Here 10 crystals of space group P6_3/mmc are searched for a density of 1.905 g/cm³, within 0.400 g/cm³, with one candidate at a time calculated by PW91 in GPAW 26.7.0. The table below lists the mean atomic mass, already known, for each candidate.

```
candidate,mean atomic mass (u)
ReB2,69.28
InC,63.42
WN2,70.62
Si,28.09
Pt2Ge,154.26
LiBC,9.92
TiGe,60.25
Pd2Ge,95.16
NbW2C3,82.77
Al,26.98
```

Since earlier results for crystals of space group P6_3/mmc show a higher mean atomic mass mostly going with a higher density, the candidates are chosen accordingly.

Calculated first, WN2 gives 12.162 g/cm³.

That is too high, so a crystal with a lower mean atomic mass comes next: Al, whose mean atomic mass is 26.98 u. It gives 2.688 g/cm³.

Since the result is too high, the next candidate has a lower mean atomic mass. This is LiBC, at 9.92 u, and it gives 2.133 g/cm³.

So LiBC, with 2.133 g/cm³, is the crystal sought, found after three runs.